Tuning the density of BaTe (rock salt) by varying the share of Te replaced by Se

Here it is shown how the share of Te replaced by Se can be found at which the density of BaTe (rock salt) equals 5.040 g/cm³ to within 0.009 g/cm³. Each run is a calculation with PBE+D4 in VASP. For this question, the settings at which runs can be carried out are 0, 25, 50, 75 and 100 %, and no others.

The search is started at 0 %, where 5.196 g/cm³ is obtained. A value that is too high was found at the first setting, which lies at the edge of the available range. All remaining candidates are on one side of it. 25 % is therefore chosen, and the result is 5.127 g/cm³. If a straight line is drawn through the last two results, the target is reached at about 57 %. The run is made at the nearest available setting, 50 %, and gives 5.081 g/cm³. A linear estimate from the last two runs puts the target at about 72 %. Since the nearest setting that can be used is 75 %, the next run is made there. It gives 5.044 g/cm³. The difference from the target, 5.040 g/cm³, is now within the tolerance, so the search can be ended.

The table below summarises the runs described above, listed in the order in which they were performed.

| share replaced (%) | density (g/cm³) |
|---|---|
| 0 | 5.196 |
| 25 | 5.127 |
| 50 | 5.081 |
| 75 | 5.044 |